Here we search among 10 crystals of two elements for one with a mean nearest-neighbour distance of 2.961 Å, within 0.040 Å. Each candidate is calculated in turn with rVV10 in VASP 6.6.1. The mean atomic mass needs no new calculation. The values for all candidates are these:

| candidate | mean atomic mass (u) |
|---|---|
| PtSi (Pnma) | 111.6 |
| CoCl2 (C2/m) | 43.3 |
| RuO2 (Pa-3) | 44.4 |
| GeTe (rock salt) | 100.1 |
| LuIr (CsCl type) | 183.6 |
| Se2C (Pna2_1) | 56.7 |
| Al4C3 (R-3m) | 20.6 |
| TiTe2 (R3m) | 101.0 |
| ZrTe2 (Pa-3) | 115.5 |
| HfSe2 (CdI2 type) | 112.1 |

Among crystals of two elements, a higher mean atomic mass has mostly gone together with a larger mean nearest-neighbour distance in earlier results. This helps us decide which candidate to try.

RuO2 goes first, with a mean nearest-neighbour distance of 2.012 Å.

Since this falls short, the next candidate should have a higher mean atomic mass. We take ZrTe2, with 115.5 u, and get 2.965 Å.

So this is the crystal in question, and no further candidates need to be checked.